Here's the question: at which isotropic strain does the energy above the undeformed crystal of CdGa2Se4 (I-4) reach 6 meV/atom, to within 1 meV/atom? We answer it with PBE calculations in the unnamed code. Before guessing, remember that the setting can only be -3, -2.25, -1.5 and −0.75 %, because those are the runs we are able to do.

Starting with −3 %, the result is 24 meV/atom. With the value too high, and given that the energy rises as the crystal is deformed further, the next setting to try is −1.5 %. It gives 6 meV/atom. That is within the tolerance, so we stop.